Finding the biaxial strain in the (0001) plane at which YAlO3 (R-3c) reaches a chosen band gap

The aim is a band gap of 4.95 eV for YAlO3 (R-3c), within 0.02 eV, by changing the biaxial strain in the (0001) plane. Each setting was calculated with PBE, using FLEUR MaX-R8.1. For the crystal structures, a relaxation with another method, PBEsol, was done first. One thing to be aware of is that the setting cannot be varied freely. Runs are possible at 0, +0.5, +1 and +1.5 % and at no other values.

The first run, at 0 %, gives 5.12 eV. Starting at an extreme setting has a useful consequence here: the value was too high, so every remaining candidate lies on the same side. The next run used +1 % and returned 5.01 eV. Drawing a straight line through the last two results puts the target at roughly +1.55 %. The closest setting I could use is +1.5 %, and it gives 4.92 eV. Between +1 % and +1.5 % there is no setting left to try, and neither result is within the tolerance of the target. The target, 4.95 eV, lies between them. The nearest result is that of +1.5 %, 4.92 eV, and a linear interpolation puts the crossing at about +1.33 %.